For ZrAlB4 (Pmmm), the density is to be brought to 4.86 g/cm³, within 0.01 g/cm³, by varying the biaxial strain in the (001) plane. Calculations with LDA in CP2K supply the values. No setting other than -1, 0, +1 and +2 % is available for a run.

A first calculation at +2 % yields 4.78 g/cm³.

So far the result is too low. It is known that stretching a crystal usually lowers its density. The search therefore moves to 0 %, which gives 4.93 g/cm³.

A straight line through the last two runs reaches the target at about +0.9 %. The nearest available setting is +1 %, which gives 4.86 g/cm³.

The search ends here, after three runs. The result is within the tolerance.